Calculations with LDA, run in Quantum ESPRESSO, were set up to find the biaxial strain in the (001) plane at which the in-plane stress of AlF3 (ReO3 type) reached -4.0 GPa, give or take 0.8 GPa. Only a fixed set of settings was available for the simulations: -2, -1, +1 and +2 %.

The initial run was made at +1 % and gave 3.5 GPa.
With the current value too high, the search drew on a basic fact: more stretching needs more tensile stress. Following it, the next run was made at -2 % and gave -8.3 GPa.
A linear estimate from the last two runs put the target near -0.9 %, so the run was made at -1 %, the closest setting available. It gave -3.9 GPa.
That was close enough to -4.0 GPa, and the search ended after three runs.